The task is to find the biaxial strain in the (001) plane at which Si2Ge3Sn (C222) has a strain normal to the plane of 1.76 %, within 0.20 %. Each trial is a PET-OMat-S calculation in UPET. Runs are available at -2, -1, +1 and +2 % only, so the answer must be sought among these settings.

We begin at +2 % and obtain -1.59 %. As the current value is too low and a crystal that is stretched in a plane usually gets thinner across it, the search moves to +1 %. This gives -0.78 %. The straight line through the last pair of points crosses the target at about -2.1 %, so the next run is at -2 %, the nearest setting. It yields 1.63 %. That result is close enough to the target of 1.76 %, and the search ends after three runs.